**Which of the crystals that contain titanium has the wanted formation energy**

Which of these 12 crystals that contain titanium has a formation energy of -2.2554 eV/atom, within 0.1000 eV/atom? I answered this with PBE calculations in Quantum ESPRESSO, one candidate after another.

Earlier calculations give the following volume per atom for the candidates:

```
candidate   structure  volume per atom (Å³)
TiSi        rock salt                 16.50
Hf3Ti2CN4         R3m                 11.09
Ti2O        CdI2 type                 12.32
BaSrTi2O6        Imm2                 12.89
TiTaSi3Ge          C2                 14.87
TiPbN2           R-3m                 13.23
ZrHfTi2O8          P2                 13.06
TiTaSi2          Immm                 15.27
TiFeO3            R3c                 10.48
TiMoGe2         P-6m2                 16.13
BaSrTi2Se6     P4/mmm                 25.74
CaTi4O8          R-3m                 13.26
```

For crystals that contain titanium, earlier results suggest that the formation energy is mostly higher when the volume per atom is larger. I pick the next candidate with this in mind. The first candidate is TiPbN2, and its formation energy comes out as -0.3727 eV/atom. Too high, so I move to a smaller volume per atom and pick TiFeO3 (10.48 Å³). The result is -2.1873 eV/atom. This is the crystal I was looking for.